Suppose we need the in-plane stress of BaZr2PbO6 (P4/mmm) to be -1.841 GPa, within 0.300 GPa. Calculations with PBE in VASP tell us which biaxial strain in the (001) plane achieves this. Calculations are available only at the following settings: -1, -0.5, +0.5 and +1 %.

The first run, at -1 %, gives -3.450 GPa. The value so far is too low. Since more stretching needs more tensile stress, the next setting to try is +0.5 %, which gives 1.589 GPa. A straight line through the last two runs reaches the target at about -0.52 %. The nearest available setting is -0.5 %, which gives -1.679 GPa. With that, the target is met within the tolerance, and the search ends.